The band gap is to be calculated with HSE06 in VASP, one crystal at a time, until one of 16 crystals of space group R-3m is found with a value of 2.21 eV, within 0.20 eV. The structures used here had been relaxed beforehand with a different method, PBE. The table gives the known mean atomic mass of all candidates.

\begin{tabular}{lr}
\hline
candidate & mean atomic mass (u) \\
\hline
Li4BrCl3 & 26.75 \\
NaInS2 & 50.48 \\
InAlN2 & 42.45 \\
BaNb2Bi2O11 & 57.32 \\
Mg4CdO5 & 28.96 \\
Sb & 121.76 \\
AgBiO2 & 87.21 \\
Ga2TeS & 74.78 \\
Li2NbCo3O8 & 29.40 \\
Ta3Al3N8 & 52.56 \\
Cs2O & 93.94 \\
As & 74.92 \\
Li2Co3SbO8 & 31.46 \\
Cs2Al2SO3 & 49.98 \\
Pb2TeS & 143.51 \\
Si5CN8 & 18.89 \\
\hline
\end{tabular}

In earlier results for crystals of space group R-3m, those with a higher mean atomic mass mostly had a smaller band gap. This trend is used to decide which candidate to try next. Starting with Li2NbCo3O8, the calculated band gap is 3.60 eV. The value is too high, so the search turns to a higher mean atomic mass: BaNb2Bi2O11, at 57.32 u, gives 2.16 eV. With this the search is complete. This crystal meets the target of 2.21 eV within the tolerance.